The question is which strain along [010] under uniaxial stress brings the band gap of Si6GeSn (Pm) to 0.446 eV, within 0.006 eV. It is answered by rSCAN calculations carried out with VASP 6.6.1. The geometries were taken from earlier relaxations with PBEsol. Runs are available at -0.75, 0, +0.75 and +1.5 % and at no intermediate or further settings.

The first run, at 0 %, gives 0.400 eV.

The result is too low. A second run at +1.5 % is needed to see the direction of the change and gives 0.446 eV.

This is sufficiently close to the target of 0.446 eV, so the search ends after two runs.